We seek the pressure at which Ta2HgMo (Heusler) attains a minimum optical phonon frequency of 127.1 cm⁻¹, within 0.8 cm⁻¹, using PBEsol calculations in VASP. Calculations are, however, available only at 0, 4, 8 and 12 GPa, so the answer must be drawn from these settings alone.

Starting at 0 GPa, one obtains 116.2 cm⁻¹. At the extreme setting tried first, the value came out too low. This leaves only the settings on one side of it, and of these 8 GPa is the next to be tried, yielding 127.1 cm⁻¹. The target of 127.1 cm⁻¹ is thereby met to within the tolerance, and the search stops here.